For Cs2TiCl6 (Fm-3m), the band gap should reach 2.202 eV, within 0.005 eV. The task is to find the pressure at which this happens. Each run is a PBE calculation in CP2K 2026.2. The atomic positions and cells were relaxed with r2SCAN beforehand. The calculations can only be done at 0, 2, 4 and 6 GPa.

The search begins at 0 GPa. Here the result is 2.253 eV.

A value above the target at the end of the range leaves only one direction open. The run with 2 GPa comes next and gives 2.204 eV.

This value is close enough to 2.202 eV. No further runs are needed.